The minimum direct gap of NaF (rock salt) is to be brought to 6.637 eV, within 0.020 eV, by choosing the pressure. Each run is a PBEsol calculation in VASP. Restrict the search to 0, 1.5, 3, 4.5 and 6 GPa, since these are the only settings at which runs can be carried out.

We start at 1.5 GPa and obtain 6.330 eV.
The value is below the target. With a single run the direction is unknown, so we try 3 GPa, which gives 6.468 eV.
A straight line through the two latest results meets the target near 4.8 GPa, so the next run is at 4.5 GPa: 6.595 eV.
The step was in the correct direction yet fell short, so we move further, to 6 GPa, and obtain 6.715 eV.
Between the neighbouring settings 4.5 GPa and 6 GPa the result passes 6.637 eV, but neither comes within the tolerance. The best available is 4.5 GPa, giving 6.595 eV. Drawing a straight line between the two results, the target would be reached at about 5.0 GPa.

The runs described above are collected in the following table, in the order they were performed.

<table>
<tr><th>pressure (GPa)</th><th>minimum direct gap (eV)</th></tr>
<tr><td>1.5</td><td>6.330</td></tr>
<tr><td>3</td><td>6.468</td></tr>
<tr><td>4.5</td><td>6.595</td></tr>
<tr><td>6</td><td>6.715</td></tr>
</table>